### Locating a desired minimum direct gap among crystals of space group R3m

Among 9 crystals of space group R3m, one with a minimum direct gap of 0.9 eV, within 0.1 eV, was sought by calculating candidates in sequence with VASP and mBJ. Before these calculations, I relaxed the crystal structures with PBE.

The following table gives the known mean atomic mass for every candidate.

\begin{tabular}{lr}
\hline
candidate & mean atomic mass (u) \\
\hline
Si4GeC5 & 24.5 \\
ZrGe2N4 & 41.8 \\
KNbO3 & 36.0 \\
NaBiTeSe & 109.6 \\
HgZnTe2 & 130.3 \\
KNbS3 & 45.6 \\
KNbSe3 & 73.8 \\
GaCuS2 & 49.3 \\
GaInCdO4 & 51.6 \\
\hline
\end{tabular}

For crystals of space group R3m, earlier results indicate that the minimum direct gap is mostly smaller where the mean atomic mass is higher. I chose the candidates accordingly. A first calculation for ZrGe2N4 gave 1.8 eV. To bring the value down, I chose KNbSe3, whose mean atomic mass is higher at 73.8 u. Its result was 0.9 eV. Its value matches the target of 0.9 eV within the tolerance, so this is the crystal I was looking for.